At what strain along [001] under uniaxial stress does LaC2 (I4/mmm) have a density of 5.45 g/cm³, to within 0.01 g/cm³? I find out with calculations in SIESTA, using WC. The available settings are limited to -0.8, 0, +0.8 and +1.6 %. No other settings can be run.

A first calculation at +1.6 % yields 5.42 g/cm³.
The value so far is too low. Since stretching a crystal usually lowers its density, I move to 0 %, which gives 5.49 g/cm³.
From the last two runs, a straight line points to about +0.91 %. At +0.8 %, the nearest available setting, the result is 5.45 g/cm³.
This meets the target of 5.45 g/cm³ within the tolerance, so no further run is needed.